Crystals that contain magnesium: selection by volume per atom

Target: a volume per atom of 21.65 Å³, within 1.00 Å³, among 13 crystals that contain magnesium. Each candidate is calculated separately with HSE06 in the unnamed code. Candidates and their known mean atomic mass:

```
candidate    structure  mean atomic mass (u)
MgCd2Te3            Pm                105.32
BaMgAl3          I-4m2                 48.52
MgCd3Se4         P-43m                 84.68
MgAg2GeSe4         I-4                 78.57
Mg2Zn2HgSe5      I-4m2                 77.48
Mg2GeSnS6           R3                 43.23
MgGeO3             R-3                 28.99
MgSiSbAs           P-4                 62.27
Mg2SiGeO6         C2/m                 24.53
Sr2MgSb2        Cmc2_1                 88.61
Mg2AlAgS4        I-42m                 38.96
CaMg3Se4            Cm                 53.61
Mg6TeSe5          C2/m                 55.69
```

Among crystals that contain magnesium, a higher mean atomic mass mostly goes with a larger volume per atom, according to earlier results. The choice of the next candidate follows this trend.

The first candidate is BaMgAl3. Its volume per atom comes out as 25.05 Å³.

Too high. Moving to a lower mean atomic mass, Mg2AlAgS4 (38.96 u) is calculated next and gives 22.06 Å³.

This is within the tolerance of the target, so this crystal is the one sought.